The search concerned GaAlN2 (P3m1): at which biaxial strain in the (0001) plane would its density be 4.67 g/cm³, within 0.01 g/cm³? It was carried out with PET-OMAD-S in UPET 0.3.1. Only the settings 0, +1, +2 and +3 % were open to calculation.

At 0 %, the first calculation yielded 4.74 g/cm³. The current result was too high. As stretching a crystal usually lowers its density, the setting was moved to +1 %, where the value came out at 4.67 g/cm³. With this value inside the tolerance, the search was complete after two runs.